The aim is to find the strain along [110] under uniaxial stress at which the band gap of ZrO2 (P4_2/nmc) reaches 5.210 eV, within 0.020 eV. Calculations with G0W0@PBE in VASP 6.6.1 answer this. Before these calculations, all structures were relaxed with PBEsol. The search is restricted to 0, +1, +2 and +3 %, since runs are possible at these settings alone.

Starting at 0 %, the calculation returns 5.541 eV. The first run was made at an extreme setting. Its result was too high. This left only the settings on one side as candidates. The next choice was +2 %, which gave 5.327 eV. The last two runs suggest, by a linear estimate, a setting of about +3.1 %. The closest available one is +3 %. It gives 5.206 eV. The target was 5.210 eV, and this result lies within the tolerance. The search therefore ends.